Here is how I searched the 8 crystals of space group P-6m2 for one with a maximum zone-centre phonon frequency without LO shift of 293.42 cm⁻¹, to within 6.00 cm⁻¹. Each maximum zone-centre phonon frequency without LO shift was calculated separately with MACE-MPA-0 in MACE. For each candidate, the mean nearest-neighbour distance is known from earlier calculations. Here they are:

```
candidate,mean nearest-neighbour distance (Å)
Li2NbAgO4,2.025
PtRu5,2.648
Au3Pd3Sn2,2.903
InNi6Sn,2.556
CoCu6Pt,2.573
Zn3BiAs2P,2.517
NiAgIr6,2.690
Cd2Bi,3.176
```

For crystals of space group P-6m2, earlier results show the mean nearest-neighbour distance and maximum zone-centre phonon frequency without LO shift mostly move in opposite directions: where the mean nearest-neighbour distance is larger, the maximum zone-centre phonon frequency without LO shift is mostly lower. That guided the choice.

1. The first candidate was Au3Pd3Sn2, with a maximum zone-centre phonon frequency without LO shift of 143.47 cm⁻¹.
2. Being too low, the result pointed to a crystal with a smaller mean nearest-neighbour distance. That was PtRu5, at 2.648 Å, with a result of 221.07 cm⁻¹.
3. A linear estimate from the last two results gives a mean nearest-neighbour distance of roughly 2.410 Å, so I took Zn3BiAs2P, the nearest of those left at 2.517 Å, and got 290.91 cm⁻¹.

That makes this crystal the one being looked for, and the search stops here.